The question is which of 14 crystals that contain cobalt has a Debye temperature of 432 K, within 7 K. The Debye temperature is calculated for one candidate at a time with PET-OMat-S in UPET.

Values of mean atomic mass, already available for each candidate, are as follows.

| candidate | mean atomic mass (u) |
|---|---|
| CoPdSi2 (Pmc2_1) | 55.38 |
| MnCr2CoB2 (Cm) | 39.91 |
| ZrCo6SiGe5 (P6mm) | 64.31 |
| Fe2Co3Ni3 (P4mm) | 58.07 |
| TiTa2Co9 (P4/mmm) | 78.35 |
| Co2NiPt5 (I4/mmm) | 143.99 |
| Fe2Co6Ni6PdPt (I-42m) | 69.93 |
| CoNi6Pt (P4/mmm) | 75.77 |
| Al5CoNi2PtRu (Amm2) | 60.74 |
| Al6CoAg4Pt (P4/mmm) | 70.62 |
| Nb3Co3Si2Ge (P-6) | 64.92 |
| Co2NiPt (C2/m) | 92.91 |
| HfTaCo4Si4 (Cmmm) | 70.75 |
| Co2NiRuSi8 (R3m) | 41.86 |

For crystals that contain cobalt, the Debye temperature is mostly lower where the mean atomic mass is higher, according to earlier results. This relation informs the selection. Beginning with Co2NiPt5, the calculation yields a Debye temperature of 318 K. As the value is too low, a candidate with a lower mean atomic mass is selected, namely Co2NiPt, with 92.91 u. Its result is 396 K. Joining the last two results by a straight line places the target near a mean atomic mass of 69.33 u. Among the candidates left, Fe2Co6Ni6PdPt (69.93 u) is the closest, and its calculation yields 426 K. The crystal thus meets the target of 432 K, and the search concludes.